Search over share of Mo replaced by Nb for a chosen mean nearest-neighbour distance of Mo (bcc)

Question: at which share of Mo replaced by Nb does the mean nearest-neighbour distance of Mo (bcc) reach 2.71 Å, within 0.01 Å? I answer it with PBEsol calculations in Quantum ESPRESSO. My calculations are restricted to 0, 25, 50, 75 and 100 %, so the answer has to come from those runs.

I start at 25 %, which gives 2.74 Å.
That is too high, and one run does not tell me which way to move, so I try 75 % next. It gives 2.79 Å.
The value moved away from the target, so I switch to the other side, 0 %, and get 2.71 Å.
That is inside the tolerance, and I need no further runs.